## Determination of the pressure required for a given lattice parameter a of Rh (fcc)

For Rh (fcc), the pressure is sought at which the lattice parameter a equals 3.7461 Å within a tolerance of 0.0020 Å. The calculations use LDA in Quantum ESPRESSO. At settings other than 0, 3, 6 and 12 GPa, no runs could be done.

The first run, at 0 GPa, gives 3.7572 Å.

It is known that pressure usually shortens the lattice parameters. With the current value too high, the search therefore moves to 6 GPa, where the result is 3.7345 Å.

A straight line fitted through the two latest points meets the target near 2.9 GPa. The closest setting available, 3 GPa, yields 3.7455 Å.

This lies within the tolerance, and the search ends after three runs.